# Search among crystals of space group Fmmm for a target maximum zone-centre phonon frequency without LO shift

This report tracks a search among 13 crystals of space group Fmmm for a maximum zone-centre phonon frequency without LO shift of 240.13 cm⁻¹ within 10.00 cm⁻¹, using PET-OMat-S in UPET 0.3.1, one candidate per run.

Known mean atomic masses of the candidates:

| candidate | mean atomic mass (u) |
|---|---|
| CoNiB | 42.8 |
| Co7Pd | 64.9 |
| Nb6W | 105.9 |
| W5Mo2 | 158.7 |
| Nb3Al7Ni2 | 48.7 |
| Co7Rh | 64.4 |
| Fe2Ru | 70.9 |
| TiMnB | 37.9 |
| AgW4 | 168.6 |
| TaW4 | 183.3 |
| MnFe3Co2Ni2 | 57.2 |
| WMo6 | 108.5 |
| Mn2Fe3Co7 | 57.5 |

Earlier results show that for crystals of space group Fmmm the mean atomic mass and the maximum zone-centre phonon frequency without LO shift mostly move in opposite directions: a higher mean atomic mass, a lower maximum zone-centre phonon frequency without LO shift. The choice follows this rule.

The first candidate is Nb3Al7Ni2, with a maximum zone-centre phonon frequency without LO shift of 369.22 cm⁻¹. Too high. We move to a higher mean atomic mass and take WMo6 (108.5 u), which gives 247.48 cm⁻¹. This crystal fits the target within tolerance, so the search stops here.